# Locating the strain along [1-100] under uniaxial stress at which Ti5Ge3 (P6_3/mcm) reaches a target mean nearest-neighbour distance

Using PET-OMAD-S in UPET 0.3.1, we look for the strain along [1-100] under uniaxial stress at which the mean nearest-neighbour distance of Ti5Ge3 (P6_3/mcm) equals 2.560 Å to within 0.001 Å. Keep in mind that calculations can be run only at -3, -2, -1 and 0 %, so the answer has to be one of these settings.

We start at -3 % and obtain 2.546 Å. The result so far is too low, and stretching a crystal usually moves its atoms apart. On that basis the search continues with -1 %, which returns 2.560 Å. That is close enough to the target of 2.560 Å, and the search stops after two runs.